Among 11 crystals of two elements, which one has a density close to 9.0 g/cm³? We accept anything within 0.3 g/cm³. Each run is an r2SCAN calculation in VASP. Each candidate comes with a known mean atomic mass. The table shows these values.

| candidate | structure | mean atomic mass (u) |
|---|---|---|
| BaPd2 | cubic Laves | 117 |
| Al2Ru | P-3m1 | 52 |
| VO2 | P2_1/c | 28 |
| TaCu | CsCl type | 122 |
| Si9Sn7 | P3m1 | 68 |
| Ga5Pb3 | C222 | 121 |
| Ni3S4 | Fd-3m | 43 |
| CoAs | Pnma | 67 |
| InMo | P4/nmm | 105 |
| TaAs | wurtzite | 128 |
| WP | rock salt | 107 |

We can lean on earlier results for crystals of two elements. In those, the density is mostly higher where the mean atomic mass is higher. So we pick candidates with that in mind.

First up is Al2Ru, which gives 5.8 g/cm³. The value is below the target. Next comes a crystal with a higher mean atomic mass: InMo, at 105 u. Its result is 9.3 g/cm³. This is close enough to 9.0 g/cm³. So this crystal is the one we wanted.